Density of Al2GaAsP2 (Cm) as a function of share of Al replaced by In

The task is to determine the share of Al replaced by In at which the density of Al2GaAsP2 (Cm) reaches 4.557 g/cm³, within 0.070 g/cm³. This is addressed by calculations with r2SCAN in the unnamed plane-wave code. Calculations are available only at the following settings: 0, 25, 50, 75 and 100 %.

The starting point is 100 %. The result there is 4.891 g/cm³. The first run used the setting at one end of the available range, and its result was too high. Only settings on one side therefore remain, and the next run uses 50 %. It gives 4.216 g/cm³. A linear estimate from the last two runs places the target near 75 %. The run is therefore made at 75 %, the closest available setting, and gives 4.574 g/cm³. The result agrees with the target of 4.557 g/cm³ within the tolerance, so no further runs are needed.